Using PBEsol in VASP, the biaxial strain in the (001) plane is varied until the minimum direct gap of AlGa5P6 (Cm) lies within 0.03 eV of 1.24 eV. The available settings were limited to 0, +1.5, +3 and +4.5 %.

Starting at 0 %, the calculation gives 1.39 eV. A value above the target came from the very first run, which used an extreme setting. Only the settings on the opposite side are left, and +3 % is tried next, giving 1.07 eV. The last two runs, joined by a straight line, point to about +1.4 %. The run is made at +1.5 %, the nearest available setting, with a result of 1.25 eV. This meets the target of 1.24 eV: at +1.5 %, the value is 1.25 eV, after three runs.